# Finding the pressure at which B2PN (P3m1) has the wanted volume per atom

We want to find the pressure at which the volume per atom of B2PN (P3m1) comes to 8.902 Å³, to within 0.009 Å³, using GFN1-xTB calculations in tblite 0.8.0. The calculations can be done at 0, 1.5, 3 and 4.5 GPa and at no other settings.

Our first calculation was done at 0 GPa. It gives 8.969 Å³.

Our current value was too high. Physics helps here: pressure lowers the volume per atom. That fixes the side of the next setting, 1.5 GPa, and the run there gave 8.908 Å³.

This result is inside the tolerance, so the search is complete.